**A target minimum optical phonon frequency among crystals of space group R3m**

Using UPET at the PET-OMat-S level, we looked for a crystal among 11 crystals of space group R3m whose minimum optical phonon frequency is 34.1 cm⁻¹, within 4.0 cm⁻¹, one calculation at a time. The bulk modulus of each candidate is already known from earlier calculations:

```
candidate,bulk modulus (GPa)
Ge5Sn2C,59
Al2CoCu,115
Al2CoNi,129
Ta2GaC,191
Y2Pt2SiTe,87
CdNiTeSe,51
TiTaW5Mo,249
MgZn3Cd3Se7,48
LiAuI2,21
AlInCdO4,145
SrPH,35
```

Earlier results for crystals of space group R3m suggest that the minimum optical phonon frequency is mostly higher where the bulk modulus is higher, and the search uses this as a guide.

We began with AlInCdO4, which gives 71.6 cm⁻¹. The value is too high, so the next candidate, Y2Pt2SiTe, has a lower bulk modulus (87 GPa). It yields 48.5 cm⁻¹. Linearly, the target should lie at a bulk modulus of about 51 GPa. The nearest remaining crystal is CdNiTeSe (51 GPa), which gives 35.9 cm⁻¹. This crystal matches the target of 34.1 cm⁻¹, and the search stops.